Which strain along [100] under uniaxial stress brings the density of WMo3 (P2/m) to 12.645 g/cm³, within 0.010 g/cm³? The answer is sought with PBEsol in GPAW. Calculations are available only at the following settings: 0, +1.5, +3 and +4.5 %.

We start at 0 % and obtain 12.709 g/cm³.

So far the result is too high. It is known that stretching a crystal usually lowers its density. The search therefore continues with +1.5 % and obtains 12.639 g/cm³.

The search is complete, since the result now meets the target of 12.645 g/cm³ within the tolerance. It used two runs.